### SiO2 (P6_222): finding the biaxial strain in the (11-20) plane that gives the wanted volume per atom

At what biaxial strain in the (11-20) plane does the volume per atom of SiO2 (P6_222) come to 14.07 Å³ within 0.03 Å³? I determined this with PBE calculations in GPAW. The available runs cover -2, -1, 0, +1 and +2 % and nothing in between.

Starting at +1 %, I obtain 14.35 Å³.

With the value too high, I used what is known from physics: stretching a crystal usually gives it more volume. That pointed me to 0 %, and the run gave 14.22 Å³.

Drawing a straight line through the last two results puts the target at about -1.2 %. At -1 %, the nearest setting I can use, the result is 14.08 Å³.

That is close enough, so no further runs were needed.